Which strain along [100] under uniaxial stress gives Ba2ZrTiO6 (P4mm) a transverse strain of -0.3 %, within 0.1 %? To find out, we calculate the transverse strain with PET-MAD-S 1.6 in UPET at several settings. We can carry out runs at -2, -1, +1 and +2 % and at no other settings.

At -1 %, the starting point, the result is 0.3 %. So far the value is too high. Physics gives a clear hint here: a crystal that is stretched in one direction usually shrinks across it. Following that hint, we move to +1 % and obtain -0.2 %. This result lies within the tolerance, which completes the search.